Calculations with SCAN+rVV10 in VASP were run one candidate at a time to find which of 11 crystals of three elements gives a formation energy of -3.1069 eV/atom within 0.1000 eV/atom.

Values of volume per atom for all candidates, taken from previous calculations, were as follows.

| candidate | volume per atom (Å³) |
|---|---|
| NaYO2 (R-3m) | 13.549 |
| LiTaSe3 (R3c) | 21.753 |
| In2BiAs (P-4m2) | 32.524 |
| ScRhS (half-Heusler) | 16.918 |
| CdSiAs2 (I-42d) | 23.631 |
| Zn3CdSe4 (P-4m2) | 23.807 |
| Mg4Te3S (Cm) | 30.223 |
| Ba4PbO5 (I4/m) | 20.222 |
| MgNbPt2 (P4/mmm) | 15.242 |
| CdPbAs2 (I-42d) | 29.293 |
| NbMoSi4 (P4/mmm) | 13.884 |

Among crystals of three elements, earlier data showed volume per atom and formation energy mostly rising together: a larger volume per atom usually meant a higher formation energy. Candidates were picked accordingly.

Run one was done for ScRhS and gave -1.1692 eV/atom.

The value was above the target. NbMoSi4 followed, with a smaller volume per atom of 13.884 Å³, and yielded -0.4471 eV/atom.

With NbMoSi4, the value moved away from the target even though the volume per atom suggested otherwise. The search continued with this in mind. With the result too high, the search moved to a smaller volume per atom: NaYO2 (13.549 Å³), which gave -3.1688 eV/atom.

The requirement was met, and no further crystals were examined.